At which biaxial strain in the (001) plane would the band gap of KNaTa2O6 (Amm2) come to 3.872 eV, within 0.020 eV? We answered this with HSE06@PBE runs in GPAW. The geometries used here came from an earlier relaxation with PBEsol. The available runs covered 0, +1.5, +3 and +4.5 % and no other settings.

Starting at 0 %, we obtained 4.022 eV.

With the first run at one end of the range and its value too high, the remaining settings all lay on one side. We ran +3 % next and obtained 3.825 eV.

The results at 0 % and +3 % bracketed the target. A run at +1.5 %, between the two, gave 3.920 eV.

No available setting reached the target of 3.872 eV within the tolerance. It lay between the results for the neighbouring settings +1.5 % and +3 %, of which +3 % was closer at 3.825 eV. Drawing a straight line between the two gave about +2.3 %.

For reference, the table gives every run in the order it was made.

```
strain (%)  band gap (eV)
0                   4.022
3                   3.825
1.5                 3.920
```